Finding the right Young's modulus among crystals that contain vanadium

Task: among 11 crystals that contain vanadium, find one with a Young's modulus of 260.8 GPa to within 10.0 GPa. Candidates are calculated one after another with PET-MAD-S 1.6 in UPET 0.3.1.

The table below gives the formation energy of each candidate, taken from earlier calculations.

| candidate | formation energy (eV/atom) |
|---|---|
| VWN (Cm) | -0.633 |
| ZrVSi2 (P2_1/m) | -0.624 |
| V2In (I4/mmm) | 0.015 |
| TaV2N3 (R32) | -1.382 |
| VMo3 (Immm) | -0.113 |
| TiVZn6 (P4/mmm) | -0.170 |
| Ta5VN6 (P-6) | -1.260 |
| VWCN (R3m) | -0.427 |
| Ti3VC2N2 (Cm) | -1.405 |
| TiVSi2 (Pmmm) | -0.410 |
| VWN2 (P-6m2) | -0.853 |

In earlier results for crystals that contain vanadium, those with a higher formation energy mostly showed a lower Young's modulus. So we lean on the formation energy when choosing.

VMo3 goes first and gives 237.5 GPa. That falls short. Trying a lower formation energy with TiVZn6 (-0.170 eV/atom) gives 142.8 GPa. That went the wrong way for TiVZn6. Formation energy clearly isn't the whole story, but the search goes on. Since the value falls short of the target, ZrVSi2 comes next, with a lower formation energy of -0.624 eV/atom. It gives 244.3 GPa. The linear estimate points to a formation energy of about -0.698 eV/atom. Closest among the rest is VWN, with -0.633 eV/atom. Result: 266.2 GPa. That settles it: this is the crystal we were looking for.